We calculate the lattice parameter a of 11 crystals of space group Fm-3m that contain oxygen one after the other with r2SCAN in VASP 6.6.1, until a value lies within 0.030 Å of 7.891 Å.

The mean atomic mass of each candidate, known beforehand, is listed here.

| candidate | mean atomic mass (u) |
|---|---|
| Ba2LaSbO6 | 63.1 |
| Ba2LaNbO6 | 60.2 |
| Ba6GeSnO2 | 104.7 |
| Sr2TiMoO6 | 41.5 |
| BaCaTi2O6 | 36.9 |
| Ba2SbPO6 | 52.3 |
| BaBiO3 | 78.9 |
| TiSnPb2O6 | 67.7 |
| Sr2FeBiO6 | 53.6 |
| Ba2ScNbO6 | 50.9 |
| Ba2YNbO6 | 55.2 |

The search draws on a trend seen earlier for crystals of space group Fm-3m that contain oxygen: a higher mean atomic mass mostly comes with a larger lattice parameter a. For Ba2ScNbO6, the first candidate, the lattice parameter a comes out at 8.245 Å. Too high. Next is Sr2TiMoO6, whose mean atomic mass is lower at 41.5 u. Result: 7.891 Å. This is the crystal the search was looking for.